Which of these 13 crystals that contain indium reaches a band gap of 3.4 eV? A miss of up to 0.1 eV is allowed. We compute the band gap of one candidate after another, using r2SCAN in VASP.

The table shows the mean nearest-neighbour distance for every candidate, taken from earlier calculations.

| candidate | mean nearest-neighbour distance (Å) |
|---|---|
| In2CdS4 (spinel) | 2.5704 |
| Al2InSi3C3N3 (P31m) | 1.8632 |
| AlGa3InAs4P (Cm) | 2.4413 |
| LiIn3 (Cu3Au type) | 3.1817 |
| KInTeS (Pmm2) | 2.7305 |
| La4MgIn3Ag8 (Pm-3m) | 3.1060 |
| YScInN3 (P3m1) | 2.3227 |
| In2AsP (Imm2) | 2.7592 |
| InRuPb (Imma) | 2.8047 |
| Ga2In3AsN4 (Imm2) | 2.1294 |
| InAu3Bi2 (I4/mmm) | 2.8549 |
| Ga2In3P5 (I-4m2) | 2.4647 |
| GaIn3AsP3 (Amm2) | 2.4718 |

We use a rule from earlier results for crystals that contain indium. A larger mean nearest-neighbour distance usually comes with a smaller band gap. This guides the choice.

1. Start with Ga2In3P5. The calculated band gap is 1.3 eV.
2. That is too low. So we pick a crystal with a smaller mean nearest-neighbour distance: Al2InSi3C3N3, whose mean nearest-neighbour distance is 1.8632 Å. It gives 3.4 eV.

This crystal meets the target of 3.4 eV. The search is complete.